We look for the pressure that brings the lattice parameter b of SiGeSnS6 (Cc) to 12.88 Å, with a tolerance of 0.04 Å. Each run uses PBE in GPAW 26.7.0. You can run the calculation only at 0, 1, 2 and 3 GPa.

The search begins at 0 GPa, which gives 13.16 Å.

So far the result is too high. We know that pressure usually shortens the lattice parameters. This tells us which side to search, and the next run uses 1 GPa, which gives 12.89 Å.

This lies within the tolerance, so the search stops.